To find which of 8 crystals that contain titanium has a density of states near the Fermi level of 0.83 states/eV per atom within 0.03 states/eV per atom, candidates are calculated one at a time with r2SCAN-L in VASP 6.6.1. The following values of mean nearest-neighbour distance come from earlier calculations on the candidates.

| candidate | mean nearest-neighbour distance (Å) |
|---|---|
| TiCu4Pt (F-43m) | 2.528 |
| Ti2AlW (P4_2/mmc) | 2.563 |
| Ti2C (CdI2 type) | 2.117 |
| TiTaN (P4/nmm) | 2.223 |
| Ti3Ga (Cu3Au type) | 2.833 |
| SrLaTi2O6 (I-42m) | 2.098 |
| Ti3AlCu2 (P4/mmm) | 2.707 |
| Ti2SiN (P6_3/mmc) | 2.230 |

The choice is guided by a trend seen in earlier results for crystals that contain titanium: those with a larger mean nearest-neighbour distance mostly show a higher density of states near the Fermi level. First, Ti2C is calculated. Its density of states near the Fermi level is 0.78 states/eV per atom. That is too low, so a crystal with a larger mean nearest-neighbour distance comes next: TiTaN, whose mean nearest-neighbour distance is 2.223 Å. It gives 0.83 states/eV per atom. Since the value is within the tolerance, this crystal is the answer, and no further crystals need to be checked.